### Tuning the elastic constant C12 of NaCl (rock salt) by pressure

At what pressure does the elastic constant C12 of NaCl (rock salt) reach 16.49 GPa, within 0.50 GPa? Calculations with PET-OMAD-S in UPET 0.3.1 were used to find out. Calculations are available only at the following settings: 0, 2, 4 and 6 GPa.

Starting from 0 GPa, the first result is 10.94 GPa. The first run sat at one end of the available settings and its value came out too low. That leaves only the settings on one side, so the next run uses 4 GPa, which gives 16.81 GPa. That meets the target within the tolerance, which ends the search after two runs. Interpolation between the runs gives about 3.78 GPa as the setting for exactly 16.49 GPa.